How we picked a crystal by its volume per atom from crystals that contain titanium

We had 12 crystals that contain titanium and wanted one with a volume per atom of 13.50 Å³, give or take 0.20 Å³. Each candidate took its own SevenNet-0 calculation in SevenNet, one after the other. The table below gave the mean atomic mass of each candidate, known before the search started.

```
candidate                  mean atomic mass (u)
Ti3Al5Co4 (Pm)                            42.85
Sr2TiBiO6 (P4/mmm)                        52.81
Ti3Co3Si2Ge (P-6)                         49.91
HfTiGe2O6 (Pmm2)                          46.76
Ti5CN4 (Immm)                             30.74
CdTiO3 (cubic perovskite)                 41.65
TiZn2SnO6 (R3)                            39.33
HfTiMoN3 (Imm2)                           60.72
TiV3O8 (Cmmm)                             27.39
NaLaTi2O6 (Amm2)                          35.36
HfTiSi2Ge2 (C2)                           71.30
TiCrC2 (Fd-3m)                            30.97
```

For crystals that contain titanium, earlier results suggested that when the mean atomic mass was higher, the volume per atom was mostly larger too. That steered the choice. The first candidate was TiV3O8, and its volume per atom came out as 10.47 Å³. Since the result was below the target, we moved to a higher mean atomic mass and took HfTiGe2O6 (46.76 u), which gave 13.32 Å³. This was the crystal we wanted, so we stopped there.